## AuPtGe7Sn (P1): finding the biaxial strain in the (001) plane that gives a wanted density

This entry tracks a search for the biaxial strain in the (001) plane that brings the density of AuPtGe7Sn (P1) to 9.332 g/cm³, within 0.020 g/cm³, using PBEsol calculations in GPAW 26.7.0. Bear in mind that we can only look at -4.5, -3, -1.5 and 0 %, since those are the settings for which runs can be done here.

Starting from 0 %, the first result is 8.982 g/cm³. The value so far is too low. Since stretching a crystal usually lowers its density, the next setting to try is −1.5 %, which gives 9.091 g/cm³.

A straight-line estimate through the last two runs lands at about −4.8 %. Since −4.5 % is the nearest available setting, that was run next, giving 9.332 g/cm³. This is within the tolerance of the target, so the search stops here after three runs.